To find which of 16 crystals of space group Pmm2 has a minimum optical phonon frequency of 47.76 cm⁻¹ within 3.00 cm⁻¹, I calculated the candidates one by one with PET-OMat-S in UPET. Each candidate's bulk modulus was already available from earlier calculations. I list them here.

```
candidate   bulk modulus (GPa)
TiTaSiGe                   142
Si5Sn3                      60
Cu2AgPt                    140
TaCrMo2P4                  199
MnCo2Ni4Ru                 173
TaNbAl4Co6                 166
ZrWMo2Si4                  169
CoNi3PdPt3                 199
ZnBeCd2Se4                  52
Al4SbAs3                    62
MnFeCo3Ni3                 171
Ti3Zn                      101
CoPtSi2                    191
TaVMo2P4                   191
NiPtW2                     266
MnZn2NiTe4                  45
```

Among crystals of space group Pmm2, a higher bulk modulus has mostly gone with a higher minimum optical phonon frequency in earlier results, and I chose candidates accordingly. Starting with NiPtW2, I obtain 73.22 cm⁻¹. Since the result exceeds the target, the next candidate has a lower bulk modulus. I took CoNi3PdPt3 (199 GPa) and obtained 82.12 cm⁻¹. Against the rule of thumb, CoNi3PdPt3 moved the result away from the target. The bulk modulus evidently does not determine the outcome alone, and the search continued. Since the result exceeds the target, the next candidate has a lower bulk modulus. I took Cu2AgPt (140 GPa) and obtained 84.22 cm⁻¹. Contrary to expectation, Cu2AgPt ends up further from the target, a reminder that the bulk modulus is not all that counts. I continued from this point. To bring the result down, I turned to Si5Sn3, which has a lower bulk modulus of 60 GPa. Its result is 48.12 cm⁻¹. That is within the tolerance of the target, and I stopped the search at this crystal.